For La4SeS3O4 (Cm), we look for the pressure that brings the density to 5.590 g/cm³, allowing a deviation of 0.020 g/cm³, and we do so by running r2SCAN calculations in VASP. We should keep in mind that runs are possible only at 0, 2, 4 and 6 GPa.

Our first run is made at 0 GPa and returns 5.537 g/cm³. We know that pressure raises the density. With the current value too low, this points us toward 4 GPa, and the run there gives 5.764 g/cm³. With the target enclosed by the runs at 0 GPa and 4 GPa, we choose 2 GPa, which lies between them, and the calculation gives 5.655 g/cm³. No available setting meets the target of 5.590 g/cm³. It lies between the results for 0 GPa and 2 GPa, which are neighbours, but both miss the tolerance. Of these, 0 GPa comes closest with 5.537 g/cm³, and linear interpolation places the target at about 0.9 GPa.

It is helpful to see the whole sequence at once, so the table below gives each run described above in the order in which it was carried out.

```json
[
  {"pressure (GPa)": 0, "density (g/cm³)": 5.537},
  {"pressure (GPa)": 4, "density (g/cm³)": 5.764},
  {"pressure (GPa)": 2, "density (g/cm³)": 5.655}
]
```